# WN (WC type): finding the pressure that gives the wanted lattice parameter c

Here we look for a pressure that brings the lattice parameter c of WN (WC type) to 2.8922 Å. The tolerance is 0.0020 Å. The runs use PBE in VASP. Keep the available settings in mind. They are 0, 4, 8 and 16 GPa, and nothing in between.

Our first setting is 0 GPa. It gives 2.9086 Å.

The last value was too high. Since pressure usually shortens the lattice parameters, the right move is toward 4 GPa. The result there is 2.9009 Å.

The linear estimate from the last two runs is about 8.5 GPa. The nearest setting is 8 GPa. There we get 2.8931 Å.

This is close enough to the target of 2.8922 Å, and we stop after three runs.